### Dependence of the volume per atom of PbS (rock salt) on share of Pb replaced by Cd, with a search for a set value

This section determines the share of Pb replaced by Cd at which the volume per atom of PbS (rock salt) reaches 23.865 Å³, within 0.300 Å³. The answer is obtained from PET-OMat-S calculations in UPET 0.3.1. The available runs are restricted to the settings 0, 16.7, 50, 83.3 and 100 %.

A first calculation at 83.3 % gives 21.890 Å³.
As the value is too low and its dependence on the setting is not yet known, the next run is placed at 50 %. It gives 23.986 Å³.
This meets the target within the tolerance, and the search is concluded.